**GaAlAs2 (Cm): setting the lattice parameter a with the share of As replaced by P**

We want to find the share of As replaced by P at which GaAlAs2 (Cm) has a lattice parameter a of 6.8482 Å, give or take 0.0080 Å. To find it, we run r2SCAN calculations in the unnamed plane-wave code. The available settings are limited to 0, 33.3, 50, 83.3 and 100 %.

At 50 %, the first calculation yields 6.8210 Å.

That is too low, and a single run doesn't tell us which way to go, so a second run is made at 33.3 %. It gives 6.8631 Å.

The search ends without a match. The target of 6.8482 Å falls between the results of the neighbouring settings 33.3 % and 50 %, yet both miss it by more than the tolerance. Of the two, 33.3 % comes closest with 6.8631 Å. Drawing a straight line between them puts the target at about 39 %.